Which of 8 crystals of space group Imma reaches a minimum direct gap of 4.49 eV, within 0.10 eV? r2SCAN+rVV10 calculations in VASP test one candidate at a time. All crystal structures had been relaxed with another method, PBEsol, before these runs.

The mean atomic mass of each candidate is already known:

| candidate | mean atomic mass (u) |
|---|---|
| LaAlO3 | 42.8 |
| Mg2HfO4 | 41.6 |
| Ge2SiN4 | 32.8 |
| BaHfGe2O7 | 52.1 |
| Mg2ZrO4 | 29.1 |
| Pb4Se3S | 137.2 |
| BaGe2SnO7 | 46.7 |
| Hf2SiN4 | 63.0 |

Earlier results for crystals of space group Imma show that a higher mean atomic mass mostly goes with a smaller minimum direct gap, which guides the choice. First candidate: Pb4Se3S, with a minimum direct gap of 0.44 eV. The result is too low. Next comes BaGe2SnO7, whose mean atomic mass is lower (46.7 u). It gives 1.48 eV. Since the result falls short of the target, the next candidate is chosen with a lower mean atomic mass. This is Mg2ZrO4, with a mean atomic mass of 29.1 u, and its calculation yields 4.50 eV. That matches the target of 4.49 eV, so this is the crystal sought, found after three runs.